For FeNi3Pt (I4mm), find the biaxial strain in the (001) plane that gives a density of states near the Fermi level of 1.292 states/eV per atom, within 0.008 states/eV per atom. Method PBE, program VASP. Runs are possible only at -2, -1, 0, +1 and +2 %.

First run at -1 %: 1.275 states/eV per atom.

Too low. A second run at 0 % shows which way to go. It gives 1.314 states/eV per atom.

No match. The target of 1.292 states/eV per atom sits between the results for the adjacent settings -1 % and 0 %, both outside tolerance. -1 % is closest with 1.275 states/eV per atom. A straight line between the two results meets the target at roughly -0.6 %.